Among 11 crystals that contain antimony, a crystal is sought whose mean nearest-neighbour distance equals 1.619 Å to within 0.040 Å. Candidates are calculated one after the other with rev-vdW-DF2 in VASP.

The known mean atomic masses of the candidates are listed in the table below.

```
candidate    structure  mean atomic mass (u)
Sb2O3            Fd-3m                    58
MoSbI            P-6m2                   115
Ge2SbS2I3         Cmcm                    89
Sb2Te2Se            Cm                   116
AlGaSbN           Pmm2                    58
B3SbN2            P31m                    30
NiSb2F12           P-1                    35
Sn2BiSb3Te8         Pm                   131
HgSbAs            C2/m                   132
ScGeSbTe4           Cm                   107
AlAgSb2Te5        P3m1                   113
```

The choice is guided by earlier results for crystals that contain antimony, in which those with a higher mean atomic mass mostly also have a larger mean nearest-neighbour distance. The first candidate is Sn2BiSb3Te8, whose mean nearest-neighbour distance comes out as 3.079 Å. This is too high, so a crystal with a lower mean atomic mass is taken next: NiSb2F12, whose mean atomic mass is 35 u. It gives 1.929 Å. With the value too high, B3SbN2 is chosen next for its lower mean atomic mass of 30 u. Its result is 1.602 Å. Having reached the target after three runs, the search ends with this crystal.